For MnCdSeS (Cm), the biaxial strain in the (001) plane giving a mean nearest-neighbour distance of 2.4969 Å, within 0.0006 Å, was sought. The runs used optB88-vdW in SIESTA. Runs were available for -1.5, -1, -0.5 and 0 %, and only for these.

The search began at 0 %, which gave 2.4982 Å. The result up to this point was too high, and stretching a crystal usually moves its atoms apart. The search accordingly moved to -1 %, where the value was 2.4922 Å. The target lay between the results at -1 % and 0 %, so -0.5 %, between them, was run next. It gave 2.4951 Å. Between the neighbouring settings -0.5 % and 0 %, the results bracketed the target of 2.4969 Å, yet neither lay within the tolerance. The nearer of the two was 0 %, at 2.4982 Å. Interpolating in a straight line gave about -0.21 % for the target.

The runs described above are listed below in the order in which they were carried out.

```
strain (%)  mean nearest-neighbour distance (Å)
0                                        2.4982
-1                                       2.4922
-0.5                                     2.4951
```